### Screening crystals of space group Pm for a target density

Calculations with PET-OMat-S in UPET are run on 9 crystals of space group Pm in turn. The aim is a density of 4.2 g/cm³. The tolerance is 0.4 g/cm³. The search uses the known mean atomic mass of each candidate, given below.

\begin{tabular}{lr}
\hline
candidate & mean atomic mass (u) \\
\hline
Al4AsP2N & 32.4 \\
AlIn2AsN2 & 59.9 \\
MnCoSb2As2 & 84.5 \\
ZrTiV2Co4Si4 & 49.1 \\
Ti2IrRuSi4 & 62.7 \\
Pt5IrSi5Ge & 115.1 \\
Pt7IrSi8 & 111.4 \\
Pt4Si3Ge & 117.2 \\
YAl2BN4 & 26.2 \\
\hline
\end{tabular}

For crystals of space group Pm, earlier results show a trend. Where the mean atomic mass is higher, the density is mostly higher. The choice of candidates follows this trend.

The search starts with Pt4Si3Ge. The result is 12.4 g/cm³.

The value is too high. Al4AsP2N is calculated next, because its mean atomic mass of 32.4 u is lower. The result is 2.9 g/cm³.

The last two results define a straight line in mean atomic mass. This line meets the target near 44.0 u. ZrTiV2Co4Si4 is nearest to that, at 49.1 u, and gives 6.3 g/cm³.

The search ends without a match. The results so far and the search rule place the wanted mean atomic mass between 32.4 u and 49.1 u. None of the untried candidates has a value in that range. The closest result was for Al4AsP2N, with 2.9 g/cm³.